The following runs, performed with mBJ in VASP, seek the pressure that brings the minimum direct gap of AlF3 (R-3c) to 11.8 eV, with a tolerance of 0.1 eV. The structural parameters on which these values rest were obtained in an earlier relaxation with PBEsol. Calculations are available only at the following settings: 0, 2.5, 5 and 10 GPa.

At 0 GPa, the initial calculation yields 11.3 eV.

At the extreme setting used first, the value was too low. This leaves only the settings on one side to be tried. The run at 2.5 GPa gives 11.5 eV.

A linear estimate based on the last two results places the target near 6.3 GPa. The closest setting that can be used is 5 GPa, and it yields 11.6 eV.

Linear estimation from the two latest results suggests a setting of about 10.0 GPa. The nearest one available, 10 GPa, returns 11.8 eV.

The result is within the tolerance, so no further run is needed. In total, four runs were made.